For 10 films that contain scandium, the electron affinity is calculated successively with rSCAN in VASP until one is found with a value of 1.76 eV, within 0.07 eV. The atomic positions and cell shapes were taken from earlier relaxations carried out with PBEsol. The table below lists the band gap of every candidate, taken from earlier calculations.

```
candidate            crystal structure                     film  band gap (eV)
Sc3C2F(11-20)                    P-3m1                    8.3 Å            0.6
Sc2SnSe2O3(001)                      –  10 Å, Se at the surface            0.2
Sc2Al3GaN6(10-10)                    –   9 Å, Sc at the surface            2.4
Sc2Al5N7(110)                        –  11 Å, Sc at the surface            1.8
Sc2O3(0001)                      P-3m1                   22.2 Å            4.1
ScAlN2(11-20)                     R-3m                    9.1 Å            1.3
Sc2SnO5(001)                         –   10 Å, O at the surface            3.9
Sc2AlIn3N6(010)                      –   10 Å, N at the surface            0.6
ScInN2(110)                     P4/mmm                    4.6 Å            0.3
Sc2Ga5In3N10(11-20)                  –   8 Å, Sc at the surface            1.7
```

Among films that contain scandium, previous calculations indicate that a larger band gap generally accompanies a smaller electron affinity. The search is directed accordingly.

For ScAlN2(11-20), the first candidate, the electron affinity is found to be 2.68 eV.

Since the value exceeds the target, the search turns to a crystal with a larger band gap, namely Sc2Al3GaN6(10-10) (2.4 eV). The result is 1.63 eV.

Since the value falls short of the target, the search turns to a crystal with a smaller band gap, namely Sc2Al5N7(110) (1.8 eV). The result is 1.79 eV.

Accordingly, this is the crystal sought, and no further candidates need to be examined.